### Al3Co2CuW2 (Pmmm): adjusting pressure to obtain a required lattice parameter a

The aim is to find the pressure at which Al3Co2CuW2 (Pmmm) attains a lattice parameter a of 3.586 Å (tolerance 0.003 Å). Calculations with PBEsol in SIESTA 5.4.2 are used to answer this. The admissible settings are limited to 0, 4, 8 and 12 GPa.

A first calculation is made at 12 GPa, with the result 3.562 Å. At this stage the result is too low. It is known that pressure usually shortens the lattice parameters. The search therefore moves to 4 GPa, where the value is 3.599 Å.

A linear estimate from the last two results places the target near 6.8 GPa. At 8 GPa, the closest setting available, the value is 3.584 Å. This meets the target within the tolerance. The search concludes after three runs.